Screening crystals that contain selenium for a target minimum direct gap

We looked for a crystal with a minimum direct gap of 2.77 eV, give or take 0.10 eV, among 10 crystals that contain selenium. Candidates were calculated one by one with PBE in GPAW 26.7.0. The crystal structures were relaxed with PBEsol before these calculations.

Here is the mean atomic mass of every candidate, known beforehand:

| candidate | structure | mean atomic mass (u) |
|---|---|---|
| Ge2SeSO6 | Pm | 35.23 |
| Pb2SeS | P4/nmm | 131.36 |
| ScAlGa2Se6 | R3 | 68.52 |
| Ga2HgSe4 | I-4 | 93.70 |
| ZrSe2 | Pca2_1 | 83.06 |
| Mg3Se2S | I-4m2 | 43.82 |
| GeSe | Pnma | 75.80 |
| Ag2Se | Cmcm | 98.24 |
| Pb4TeSe2S | Cm | 143.30 |
| Zn2Cd2Te2SeS | P3m1 | 90.23 |

Earlier results for crystals that contain selenium show that those with a higher mean atomic mass mostly have a smaller minimum direct gap. This helps decide which candidate to try next.

1. The first candidate is Pb2SeS, with a minimum direct gap of 0.20 eV.
2. That is too low, so next comes a crystal with a lower mean atomic mass: Ge2SeSO6, at 35.23 u. It gives 2.77 eV.

That fits, so the search stops with this crystal.